Goal: the biaxial strain in the (001) plane at which TaVMoSi6 (P2) has a density of states near the Fermi level of 0.345 states/eV per atom, within 0.005 states/eV per atom. Calculations with r2SCAN in VASP 6.6.1. The input structures are PBE relaxed structures. Only -2.4, -1.2, 0, +1.2 and +2.4 % are available as settings.

Start at 0 %, giving 0.370 states/eV per atom. Above target, direction unknown. Second run at -2.4 %: 0.318 states/eV per atom. A straight line through the last two runs reaches the target near -1.2 %. The nearest available setting is -1.2 %, which gives 0.344 states/eV per atom. The target of 0.345 states/eV per atom is met within tolerance, so the search stops here.